**Picking out one of the crystals of space group P-4m2 by its elastic constant C13**

Goal: find, among 9 crystals of space group P-4m2, a crystal with an elastic constant C13 of 44.9 GPa, within 5.0 GPa. We run SevenNet-0 in SevenNet on one candidate at a time. Let's start from what we have: the volume per atom of every candidate, known from earlier calculations.

| candidate | volume per atom (Å³) |
|---|---|
| LuTaSe4 | 23.306 |
| CuBiTe2 | 34.416 |
| Fe2Co3Cu3 | 11.365 |
| B2SbAs | 16.124 |
| ZnCdO2 | 14.584 |
| MnFeCo3Ni3 | 10.954 |
| HfSiSe4 | 22.545 |
| Al2WMo5 | 15.446 |
| TiSiC2 | 11.717 |

Looking at earlier results for crystals of space group P-4m2, we see that a larger volume per atom usually comes with a lower elastic constant C13. That tells us where to look.

Our first calculation is for ZnCdO2, and it gives 104.0 GPa.

Since the result is above the target, we pick LuTaSe4 with its larger volume per atom of 23.306 Å³. That gives 45.5 GPa.

So this is the crystal we were looking for.